To find the pressure at which the maximum zone-centre phonon frequency without LO shift of Al2PN (P3m1) comes to 723 cm⁻¹, give or take 5 cm⁻¹, I did a series of PBE runs in Quantum ESPRESSO. Runs are possible at 0, 5, 10, 15 and 20 GPa and at no other settings.

The first run, at 5 GPa, gives 736 cm⁻¹. The value is above the target. To see which direction lowers it, I ran 0 GPa next and got 712 cm⁻¹. Between 0 GPa and 5 GPa there is no further setting to try, and neither result is close enough to 723 cm⁻¹. The nearer of the two is 0 GPa, at 712 cm⁻¹. If the result changed linearly between them, the target would be reached near 2.3 GPa.